# Finding the strain along the line at right angles to a shortest lattice vector under uniaxial stress that gives HfSnSeS3 (single layer) the wanted electron affinity

At which strain along the line at right angles to a shortest lattice vector under uniaxial stress does the electron affinity of HfSnSeS3 (single layer) reach 6.044 eV, within 0.005 eV? We answer this with revPBE calculations in VASP 6.6.1. We take the structures from an earlier relaxation with PBE. We can run the calculations only at -1.6, -0.8, 0, +0.8 and +1.6 %.

The first run, at −0.8 %, gives 6.030 eV.

The value is too low. With only one run we cannot tell the direction, so a second run at +0.8 % follows and gives 6.074 eV.

A straight line through the last two runs reaches the target at about −0.29 %. The nearest available setting is 0 %, which gives 6.054 eV.

We find no setting that hits 6.044 eV. The results for −0.8 % and 0 % sit on either side of it, both outside the tolerance. Of the two, 0 % is closer, with 6.054 eV. A straight line through both results crosses 6.044 eV near −0.33 %.